For LiInO2 (P4/nmm), the biaxial strain in the (001) plane is to be found at which the volume per atom equals 11.35 Å³ to within 0.02 Å³. The question is answered by calculations with PBE+D3(BJ), using Quantum ESPRESSO 7.5. No settings other than -1.5, -0.75, 0, +0.75 and +1.5 % were considered in the calculations.

At 0 %, the first run yields 11.48 Å³.

The next run used −0.75 %, which gave 11.36 Å³. This setting was chosen on the side indicated by physics, since stretching a crystal usually gives it more volume and the preceding value was too high. The deviation from the target is within the tolerance. The search was therefore closed.